We have 8 crystals of the CsCl type. We want one with a density of 6.89 g/cm³, give or take 0.20 g/cm³. Each candidate is calculated in turn, using BLYP in GPAW. We already know the mean atomic mass for every candidate. Here it is:

```
candidate  mean atomic mass (u)
AlRu                       64.0
TiSe                       63.4
YHg                       144.7
PbTe                      167.4
InPd                      110.6
CuO                        39.8
AlO                        21.5
NaCl                       29.2
```

Among crystals of the CsCl type, a higher mean atomic mass mostly goes with a higher density. This guides our choice.

1. We begin with AlRu. Its calculated density is 7.58 g/cm³.
2. Too high, so the next pick has a lower mean atomic mass. That is CuO, at 39.8 u, and it comes out at 6.87 g/cm³.

We have found the crystal we were looking for. The search is over.